For TiV4Si3 (I4/mcm), the strain normal to the plane should reach 0.9 %, give or take 0.2 %. The setting varied is the biaxial strain in the (001) plane, and each run uses LDA in CP2K. Runs are available only at the following settings: -2.4, -1.2, +1.2 and +2.4 %.

A first run at +1.2 % yields -0.7 %.
At this point the value is too low. We know that a crystal that is stretched in a plane usually gets thinner across it. Following that, the next choice is -2.4 %, and the result is 1.9 %.
A linear estimate from the last two runs points to about -1.0 %. The run is made at -1.2 %, the nearest available setting, and yields 0.8 %.
That is within the tolerance of the target, so the search ends after three runs in total.